Screening crystals of space group R3m for their band gap

Using r2SCAN+D3(BJ)-ATM in the unnamed plane-wave code, we calculate the band gap of 13 crystals of space group R3m one by one until a value of 3.1 eV, within 0.1 eV, is found. The crystal structures used here had been relaxed beforehand with PBE. The table below gives the mean atomic mass of each candidate, which is known beforehand.

```
candidate,mean atomic mass (u)
Ge3Sn,84
LiSiGe,36
In2CO,64
GaIn4P5,68
Zn2Hg3Te3Se2,127
MgAlInO4,33
Ga5As4P,68
Al2Ga3AsP4,46
AlInAs2,73
HfSeS,97
Al4GaP5,33
AlIn4Sb3N2,88
ScSb3Te2Se,106
```

The search is guided by a trend seen in earlier results for crystals of space group R3m, namely that those with a higher mean atomic mass mostly have a smaller band gap.

Starting with LiSiGe, we obtain a band gap of 0.0 eV.

Since the value is too low, we choose MgAlInO4, which has a lower mean atomic mass of 33 u. The calculation yields 3.1 eV.

Since the result falls within the tolerance, the search ends with this crystal.